**Identification of a crystal with a given ionisation energy among films with (110) faces**

The question considered here is which of 11 films with (110) faces has an ionisation energy of 5.2 eV, within 0.1 eV. The ionisation energy is calculated for one candidate at a time with PBEsol in PySCF 2.15.1. The crystal structures had previously been relaxed with PBE, and these calculations were made on the relaxed structures. The band gap of each candidate, known from earlier calculations, is listed in the table below.

```
candidate       crystal structure                     film  band gap (eV)
Al3SbAs2(110)                   –  12 Å, Sb at the surface          0.466
Al5Sb2As3(110)                  –  10 Å, Sb at the surface          0.214
TiSnS4(110)                  Imma                   10.2 Å          0.788
AlCuTe2(110)                I-42d                    8.6 Å          0.950
BaTe(110)               rock salt                    7.5 Å          0.591
AlAs(110)                       –  10 Å, As at the surface          0.747
CdS(110)              zinc blende                    4.2 Å          2.122
AlP(110)              zinc blende                   13.6 Å          0.974
InSb(110)             zinc blende                    9.4 Å          0.654
BP(110)               zinc blende                    6.4 Å          0.579
CdSe(110)             zinc blende                   11.0 Å          1.157
```

Among films with (110) faces, a larger band gap has generally gone together with a higher ionisation energy in earlier results, and the search makes use of this.

The search begins with Al3SbAs2(110). Its ionisation energy is calculated to be 4.7 eV. Since the value is too low, AlAs(110) is calculated next, its band gap (0.747 eV) being larger. The result is 5.2 eV. This crystal is the one sought, and the search concludes after two runs.